Which of these 10 oxygen vacancies has a defect formation energy of 6.649 eV, within 0.200 eV? I calculated the defect formation energy one candidate at a time with r2SCAN+D3(BJ) in the unnamed plane-wave code. For each candidate, the maximum shift of a host atom from earlier calculations is as follows.

| candidate | crystal structure | defect | max. shift of a host atom (Å) |
|---|---|---|---|
| AlGaO3 | C2/m | O vacancy (next to 1 Al and 3 Ga), cell of 29 atoms | 0.1 |
| Cu2SO4 | Fddd | O vacancy, cell of 27 atoms | 0.3 |
| MgZnO2 | P3m1 | O vacancy (next to 1 Mg and 3 Zn), cell of 35 atoms | 0.2 |
| AlIn2Cu3O6 | C2/m | O vacancy (next to 2 Al, 1 Cu and 1 In), cell of 35 atoms | 0.7 |
| BaY2O4 | spinel | O vacancy, cell of 27 atoms | 0.1 |
| Al4SnO8 | C2/m | O vacancy (next to 4 Al), cell of 38 atoms | 0.2 |
| Bi2SeO5 | Aem2 | O vacancy (site 5 of 6), cell of 31 atoms | 0.3 |
| La5YO9 | Cm | O vacancy (site 4 of 9), cell of 44 atoms | 0.1 |
| K3NbO8 | I-42m | O vacancy (5-fold site), cell of 23 atoms | 0.6 |
| NaLiNb2O6 | R3 | O vacancy (3-fold site), cell of 39 atoms | 0.2 |

Past results on oxygen vacancies point one way. A larger maximum shift of a host atom usually comes with a lower defect formation energy, and that helps decide what to try.

I started with the O vacancy in K3NbO8, which gives a defect formation energy of -0.056 eV. The result is below the target, so the next candidate should have a smaller maximum shift of a host atom. The O vacancy in AlGaO3 has 0.1 Å and comes out at 6.481 eV. This result fits, so this crystal is the answer and the search ends.